# Finding the biaxial strain in the (110) plane that gives Co3S4 (Fd-3m) a target strain normal to the plane

The target is a strain normal to the plane of −1.158 % (within 0.100 %) for Co3S4 (Fd-3m). Calculations with PBE in VASP locate the required biaxial strain in the (110) plane. Runs are available at -1.5, -0.75, +0.75 and +1.5 % and at no intermediate values.

We start at +0.75 % and obtain −0.725 %.

The value so far is too high. Since a crystal that is stretched in a plane usually gets thinner across it, the next run uses +1.5 % and gives −1.425 %.

Between the adjacent settings +0.75 % and +1.5 %, the results enclose the target of −1.158 %. Neither lies within the tolerance, however. The best available setting is +1.5 %, giving −1.425 %. A linear estimate puts the target at roughly +1.21 %.